**Finding the biaxial strain in the (0001) plane at which AlBiO3 (R3m) reaches the wanted minimum direct gap**

For AlBiO3 (R3m), I look for the biaxial strain in the (0001) plane at which the minimum direct gap comes to 4.694 eV, within 0.010 eV, using PBE0@PBE in GPAW. Before these calculations, r2SCAN serves to relax the crystal structures. Keep in mind that the setup allows -1.5, 0, +1.5 and +3 % and nothing else.

My first run is at +3 %. It gives 4.888 eV. The first run was made at an extreme of the available settings, and the value obtained was too high. Only the settings on one side therefore remain, and 0 % is taken next. It gives 4.763 eV. The linear estimate from the last two runs puts the target at about -1.7 %. At -1.5 %, the closest setting I can use, the value is 4.689 eV. That result is close enough to 4.694 eV, and the search ends after three runs.

The table below lists all the runs I describe above, in the order I ran them.

| strain (%) | minimum direct gap (eV) |
|---|---|
| 3 | 4.888 |
| 0 | 4.763 |
| -1.5 | 4.689 |